# Which of the films with (11-20) faces reaches the target electron affinity

Which of 10 films with (11-20) faces reaches an electron affinity of 3.79 eV within 0.08 eV? We answer this by calculating each candidate in turn with PBE+D3(BJ) in VASP 6.6.1. Before these calculations, we relax the crystal structures with PBE. The following table collects the band gap of the candidates, taken from earlier calculations.

```
candidate          crystal structure    film  band gap (eV)
Cs2GaAgCl6(11-20)              P-3m1  14.8 Å            2.3
GaInAs2(11-20)                   R3m   8.4 Å            0.9
MgCdS2(11-20)                   P3m1   8.2 Å            2.5
RbLuSO(11-20)                    R3m   3.7 Å            2.8
Al4AsP3(11-20)                   R3m   9.8 Å            0.9
Ga2SbAs(11-20)                   R3m   8.5 Å            0.8
Si3C(11-20)                     P3m1   3.4 Å            0.2
CaHCl(11-20)                P6_3/mmc   3.8 Å            3.1
MgZnO2(11-20)                   R-3m   6.1 Å            1.0
MgCdSe2(11-20)                  P3m1   8.6 Å            2.1
```

The choice follows a trend in earlier results for films with (11-20) faces: a larger band gap usually comes with a smaller electron affinity. We begin with Si3C(11-20), which gives 4.44 eV. Since the value lies above the target, we choose a larger band gap and calculate MgZnO2(11-20) (1.0 eV), which gives 3.89 eV. Too high. The next candidate, MgCdSe2(11-20), has a larger band gap (2.1 eV) and yields 4.01 eV. Against expectation from the band gap, the value for MgCdSe2(11-20) lies further from the target. We carry on with the search. Since the value lies above the target, we choose a larger band gap and calculate MgCdS2(11-20) (2.5 eV), which gives 3.85 eV. This crystal meets 3.79 eV, and the search concludes.